To find the shear strain between [11-20] and [1-100] at which Li2MoGeO6 (R-3) attains a static permittivity of 46.0, within 0.4, we performed a series of PBEsol calculations with VASP 6.6.1. Since runs are possible only at 0, +1.5, +3 and +4.5 %, the answer is restricted to these values.

The first calculation, at 0 %, gives 44.9.

The opening run used an extreme setting and fell short of the target. This left settings on only one side to test, so +1.5 % was tried next and yielded 45.8.

The result is thus within the tolerance, and the search concluded after two runs in total.